**Memo: pressure needed to reach a target volume per atom for Sr2HfTiO6 (P4/mmm)**

Question: at which pressure does the volume per atom of Sr2HfTiO6 (P4/mmm) reach 12.9 Å³, within 0.1 Å³? Calculations with PBEsol in GPAW are used to answer it. Only the following settings can be checked: 0, 4, 8 and 12 GPa.

A first calculation at 12 GPa returns 12.2 Å³. Current result: too low. It is known that pressure lowers the volume per atom. That points to 8 GPa, which gives 12.4 Å³. A straight line through the last two runs reaches the target at about -2.0 GPa. The nearest available setting is 0 GPa, which gives 12.9 Å³. The result meets the target (12.9 Å³) within tolerance. Search complete.